## A crystal with a set ionisation energy among films that contain germanium

This search looks for an ionisation energy of 5.1 eV, within 0.1 eV, among 9 films that contain germanium, calculating one candidate at a time with SCAN in VASP. The crystal structures were relaxed beforehand with PBEsol.

The band gap of every candidate is known from earlier calculations:

```
candidate	crystal structure	film	band gap (eV)
MgGeN2(11-20)	P3m1	8.0 Å	1.034
Si2GeN4(100)	P2_1/m	13.5 Å	1.424
GeSn2Te2Se(11-20)	P3m1	8.5 Å	0.648
Si5Ge(100)	Imm2	7.8 Å, H-capped	1.445
SiGeSn2O8(010)	Cmm2	9.6 Å	1.098
MgGeAs2(010)	Pna2_1	8.4 Å	1.262
SiGeO4(110)	I4_1md	8.6 Å	3.597
RbGeCl3(100)	P2_1/m	5.5 Å	4.292
ZrGeO4(100)	Cmmm	13.1 Å	1.599
```

Earlier results for films that contain germanium show that a larger band gap mostly goes with a higher ionisation energy. This guides the choice. The first run, on GeSn2Te2Se(11-20), yields 4.7 eV. This is too low, so the next candidate has a larger band gap: MgGeN2(11-20), at 1.034 eV. It gives 5.1 eV. This crystal is the one sought, and the search ends.